Matching a wanted density within crystals of two elements

The 10 crystals of two elements are searched for a density of 3.172 g/cm³, within 0.300 g/cm³, by calculating one candidate at a time with PBEsol in CP2K.

The table gives the mean atomic mass, already known, for every candidate.

```
candidate   structure  mean atomic mass (u)
NbO2         fluorite                  41.6
IrRu3           P-6m2                 123.9
NbAg           P4/mmm                 100.4
ZrTi3      Cu3Au type                  58.7
SrAl4          I4/mmm                  39.1
AuSn2        fluorite                 144.8
CdAg        CsCl type                 110.1
HfB2           P6/mmm                  66.7
Si3Sn            Fmm2                  50.7
Ge11Sn           P3m1                  76.5
```

The choice is guided by earlier results for crystals of two elements: where the mean atomic mass is higher, the density is mostly higher as well.

First candidate: ZrTi3, giving 5.379 g/cm³. Too high, hence a lower mean atomic mass. SrAl4, at 39.1 u, gives 2.930 g/cm³. The value falls inside the tolerance, so the search stops with this crystal.